Among 11 crystals with the cubic Laves structure, we look for one with a Young's modulus of 126.08 GPa, within 5.00 GPa. The Young's modulus is calculated with PBEsol using VASP, for one candidate after another.

For each candidate, the volume per atom is known from earlier calculations:

| candidate | volume per atom (Å³) |
|---|---|
| LuAl2 | 18.862 |
| ZrCd2 | 20.548 |
| ScFe2 | 13.336 |
| HfFe2 | 13.537 |
| LaAl2 | 21.820 |
| ScAl2 | 17.788 |
| Cu2Pt | 12.448 |
| YAl2 | 19.831 |
| BaAl2 | 24.639 |
| NaPt2 | 17.409 |
| MgAg2 | 18.800 |

Since earlier results for crystals with the cubic Laves structure show that a larger volume per atom mostly goes with a lower Young's modulus, we can use the volume per atom to guide the choice.

First we calculate YAl2 and obtain 152.58 GPa. This is too high, so a crystal with a larger volume per atom comes next: LaAl2, with 21.820 Å³. It gives 119.03 GPa. A linear estimate from the two most recent results suggests a volume per atom of roughly 21.402 Å³. The closest candidate left is ZrCd2, at 20.548 Å³, which yields 125.20 GPa. Since the result lies within the tolerance of the target, this is the crystal we were searching for.